This section reports on a search for the share of Be replaced by Cu at which BeS (zinc blende) attains a mean nearest-neighbour distance of 2.130 Å, with a tolerance of 0.004 Å. All runs use PBEsol in the unnamed code. It should be noted that results can be obtained only at 0, 25, 50, 75 and 100 %.

The initial run was made at 25 % and produced 2.116 Å. This value is too low, and a single run does not show in which direction to proceed. A second run was therefore made at 0 %, giving 2.095 Å. A straight line through the last two runs reaches the target at about 42 %. The nearest available setting is 50 %, which gave 2.123 Å. The direction of the last step was correct, but its size was not sufficient. Proceeding further to 75 % gave 2.132 Å. The result is within the tolerance, so no further runs are required. Between the runs, an interpolation places the exact value of 2.130 Å at about 69.4 %.